**Looking for the biaxial strain in the (010) plane that gives Ti4W3MoSi8 (Pm) the wanted mean nearest-neighbour distance**

Looking for the biaxial strain in the (010) plane that puts the mean nearest-neighbour distance of Ti4W3MoSi8 (Pm) at 2.4991 Å to within 0.0003 Å, using r2SCAN calculations in the unnamed plane-wave code. The available settings are limited to -0.8, 0, +0.8 and +1.6 %, and the answer must be sought among these.

The first run, at 0 %, gives 2.4943 Å. The value so far is too low. Since stretching a crystal usually moves its atoms apart, the next run uses +0.8 %, which gives 2.4983 Å. The last step helped but didn't reach the target. Next, +1.6 %, with 2.4990 Å. This falls within the tolerance of the target, and the search ends after three runs.

Below is the full list of runs described above, kept in run order.

| strain (%) | mean nearest-neighbour distance (Å) |
|---|---|
| 0 | 2.4943 |
| 0.8 | 2.4983 |
| 1.6 | 2.4990 |